The aim is to find, among 12 crystals of four elements, one with an effective hole mass of 0.484 mₑ, within 0.050 mₑ. Candidates are calculated one after another with GLLB-SC in GPAW. The crystal structures were relaxed beforehand with r2SCAN. The table below gives the band gap of every candidate, taken from earlier calculations.

```
candidate	structure	band gap (eV)
Cd4Te2SeS	P-42m	1.20
Mg8TeSe3S4	P3m1	3.05
CsPbI2Br	P4/mmm	2.49
K2Hg3Ge2S8	C2	2.71
Y2Al3BN6	Cm	3.88
YAgTeS	Pmm2	1.02
Cd4TeSe2S	Cm	1.03
KYSn2O6	Amm2	3.58
ZnCd2HgS4	Pm	1.78
MgZnCd4Te6	Cm	1.71
ZnCd2WN4	Pc	2.59
MgCdHgS3	P3m1	1.82
```

The search relies on a trend seen in earlier results for crystals of four elements. Those with a larger band gap mostly have a larger effective hole mass. The first calculation, for KYSn2O6, gives 1.835 mₑ. That is too high, so the next candidate has a smaller band gap: Cd4Te2SeS, with 1.20 eV. It gives 0.230 mₑ. A linear estimate through the last two points gives a band gap of about 1.58 eV. The nearest candidate still untried is MgZnCd4Te6, at 1.71 eV, and it gives 0.249 mₑ. That is too low, so the next candidate has a larger band gap: MgCdHgS3, with 1.82 eV. It gives 0.481 mₑ. That settles it: this is the crystal that was looked for.